## Selecting one of the crystals that contain tungsten by its density

Which of 17 crystals that contain tungsten has a density of 17.97 g/cm³, within 0.40 g/cm³? To answer this, we calculate the density of one candidate after another with r2SCAN in VASP.

For all candidates, the mean atomic mass is known in advance. The values are as follows.

| candidate | mean atomic mass (u) |
|---|---|
| VWSi2Ge2 (P4/mmm) | 73 |
| TiWN2 (P-6m2) | 65 |
| BaCaCoWO6 (F-43m) | 52 |
| SrWO4 (I4_1/a) | 56 |
| W2SiC (R-3m) | 102 |
| TaNb4W2Mo3 (Amm2) | 121 |
| V2WP3 (P-62c) | 63 |
| WSeO6 (P4mm) | 45 |
| WO2 (I4_1/amd) | 72 |
| SrW2O6 (P-31m) | 61 |
| W2C (Pnnm) | 127 |
| HfW3Si5 (Cm) | 97 |
| WO2 (P2_1/c) | 72 |
| VWSi3Ge (Cm) | 65 |
| Ti2W5 (Fmmm) | 145 |
| TaW3 (Cu3Au type) | 183 |
| Nb2WO6 (P4_2/mnm) | 52 |

Among crystals that contain tungsten, a higher mean atomic mass has mostly gone together with a higher density in earlier results. We use this tendency to choose among the candidates.

The first calculation, for Nb2WO6, yields a density of 7.44 g/cm³. The result falls short of the target. We therefore turn to Ti2W5, whose mean atomic mass is higher at 145 u, and obtain 15.03 g/cm³. From a linear estimate based on the last two results, the target should lie at a mean atomic mass of about 181 u. The nearest candidate left is TaW3 (183 u), which gives 18.07 g/cm³. This meets the requirement, and the search is complete after three runs.